Here the task is to find the pressure that brings the density of Sb2TeS2 (I4/mmm) to 6.35 g/cm³, with a tolerance of 0.04 g/cm³. The runs are done with r2SCAN in VASP 6.6.1. Runs are possible at 0, 2, 4 and 8 GPa, and at no other settings.

At 4 GPa I obtain 6.02 g/cm³. Since the value is too low and pressure raises the density, I shift to 8 GPa. The result there is 6.33 g/cm³. That is within the tolerance, so I stop here.